Of 11 crystals that contain aluminium, which reaches a minimum direct gap of 4.950 eV, within 0.100 eV? Calculations with LAK in VASP 6.6.1 answer this, one candidate at a time.

Earlier calculations provide the mean nearest-neighbour distance listed below for each candidate.

```
candidate,structure,mean nearest-neighbour distance (Å)
HfAl2PbO6,P4/mmm,1.989
Al2O3,R3m,1.871
NbAlO4,I-4m2,1.933
ScAl3N4,Cm,1.912
LaYAl2O6,R32,2.002
Al2SeS,Pmn2_1,2.342
GaAl3N4,P-43m,1.907
Al3Ga2InP6,P31m,2.399
Al2InP3,P3m1,2.404
AlGaO3,R3c,1.888
YAlN2,R3m,1.998
```

The choice is guided by earlier results for crystals that contain aluminium: a larger mean nearest-neighbour distance usually comes with a smaller minimum direct gap.

The search starts with Al2O3, which gives 5.336 eV. The value lies above the target, so NbAlO4 is chosen for its larger mean nearest-neighbour distance, 1.933 Å. It yields 2.163 eV. The last two results, joined by a straight line, suggest a mean nearest-neighbour distance of about 1.879 Å. The nearest candidate still available is AlGaO3 at 1.888 Å. It gives 4.974 eV. This meets the target within the tolerance, so the search ends here with this crystal.